# Finding the thickness of a film with (110) faces that gives SrS (rock salt) a target surface energy

We want the surface energy of SrS (rock salt) to come to 0.927 J/m², give or take 0.001 J/m², and we look for the thickness of a film with (110) faces that does this. Each run is an r2SCAN calculation in GPAW. Our choice is restricted to 4.2, 8.5, 12.7 and 16.9 Å, because these are the only settings at which a run can be done.

The starting run at 4.2 Å comes out at 0.781 J/m².

The first run used a setting at one end of the range, and its value came out too low. That leaves only settings on one side, so the next run uses 8.5 Å, which gives 0.904 J/m².

That step helped but did not reach the target, so we continue to 16.9 Å and get 0.927 J/m².

With this, we are within the tolerance of the target, and no further runs are needed.